This search determined the strain along [1-100] under uniaxial stress at which the mean nearest-neighbour distance of Al3InC3 (P-6m2) equalled 2.0142 Å within 0.0005 Å, using PBEsol in VASP. At no setting other than -1.5, -0.75, 0, +0.75 and +1.5 % was a run possible.

The first run, at +0.75 %, gave 2.0201 Å. The value so far was too high. Since stretching a crystal usually moves its atoms apart, the next run used 0 %, which gave 2.0183 Å.

From the last two runs, a linear estimate placed the target at roughly -1.71 %. The nearest setting available was -1.5 %, which gave 2.0133 Å. Next came -0.75 %, between -1.5 % and 0 %, whose results lay on either side of the target. It gave 2.0157 Å. The search ended without a matching setting. Between -1.5 % and -0.75 %, which were adjacent, the results bracketed 2.0142 Å without either lying within the tolerance. The nearest value, 2.0133 Å, belonged to -1.5 %. A straight line through both results crossed 2.0142 Å near -1.22 %.